Search over biaxial strain in the (100) plane for the volume per atom of BaHfFe2Si2 (P4mm)

The question is which biaxial strain in the (100) plane brings the volume per atom of BaHfFe2Si2 (P4mm) to 19.875 Å³, within 0.040 Å³. It is answered with SevenNet-0 in SevenNet 0.13.0. The data set covers -1.6, -0.8, 0, +0.8 and +1.6 % and no other settings.

We start at 0 %. This gives 20.088 Å³.

Because stretching a crystal usually gives it more volume, a value that is too high calls for a move to -1.6 %. The run with -1.6 % gives 19.678 Å³.

Drawing a straight line through the last two results puts the target near -0.83 %. The closest setting we can use is -0.8 %. The result is 19.881 Å³.

This is close enough to 19.875 Å³. The search is complete.